Question: which of 10 crystals that contain bismuth has a Debye temperature of 205.98 K, within 7.00 K? Debye temperature was calculated one candidate at a time with MACE-MPA-0 in MACE. The volume per atom of each candidate is known from earlier calculations:

\begin{tabular}{lr}
\hline
candidate & volume per atom (Å³) \\
\hline
MgBi2O6 (Cmmm) & 13.6 \\
La2AlBiO6 (R-3) & 14.0 \\
CuBiTe2 (Pnma) & 30.6 \\
In2Ni3Bi2 (C2/m) & 19.8 \\
Lu2BiSb (R-3m) & 29.0 \\
InBiC3N6 (R3c) & 16.0 \\
Ba2BiPO6 (Fm-3m) & 14.1 \\
YBiH2O4 (Pm) & 12.2 \\
KHf2BiO6 (C2/m) & 18.6 \\
GaAu2BiO4 (P-3m1) & 15.5 \\
\hline
\end{tabular}

In crystals that contain bismuth, the volume per atom and Debye temperature have mostly moved in opposite directions in earlier results: a larger volume per atom, a lower Debye temperature. That is used to pick the next candidate. The calculated Debye temperature of YBiH2O4, the first candidate, is 363.94 K. Since the value is too high, a larger volume per atom is needed. In2Ni3Bi2, with 19.8 Å³, gives 202.10 K. That is close enough to 205.98 K to be within the tolerance, so this crystal is the one sought.